Matching a required effective electron mass within a set of crystals of space group R-3m

The task: among 9 crystals of space group R-3m, find one with an effective electron mass of 0.61 mₑ, give or take 0.02 mₑ. Each candidate is calculated separately with PBEsol, using Quantum ESPRESSO. The table below lists the band gap of each candidate, known from earlier calculations.

| candidate | band gap (eV) |
|---|---|
| SiGe | 0.33 |
| ScIn3Cd2O8 | 1.39 |
| Cs2LiInCl6 | 3.34 |
| KYS2 | 2.17 |
| Sr3P2O8 | 5.59 |
| Ba2Ga2HgO6 | 0.62 |
| CaCN2 | 3.53 |
| LaAgF4 | 2.32 |
| BaPb3Se2S2 | 0.72 |

For crystals of space group R-3m, earlier results show the band gap and the effective electron mass mostly rising together, so a larger band gap suggests a larger effective electron mass. That guides our choice. Our first calculation is for Cs2LiInCl6, and it gives an effective electron mass of 0.72 mₑ. That's above the target. Next is LaAgF4, whose band gap is smaller at 2.32 eV, and it gives 0.60 mₑ. This crystal meets the target, and we have found it after two runs.